The question is which share of Si replaced by Ge gives HfSi2 (Cmcm) a lattice parameter b of 14.4133 Å, allowing a deviation of 0.0070 Å. I answer it with GPAW, at the PBEsol level. For this question I am restricted to runs at 0, 5, 12.5 and 25 %.

At 12.5 % the result is 14.4353 Å. This lies too high, but from one point I cannot tell which way the setting should move. A second run at 25 % gives 14.4868 Å.

On a straight line through the last two runs the target lies at about 7.2 %, so I go to 5 %, the nearest setting on offer. It gives 14.4285 Å. The change was in the right direction but too small, so I take 0 % next and obtain 14.3915 Å. The target of 14.4133 Å lies between the results for 0 % and 5 %, which are neighbouring settings, but neither result is within the tolerance. The closest is 5 %, with 14.4285 Å. A straight line between the two results reaches the target at about 2.9 %.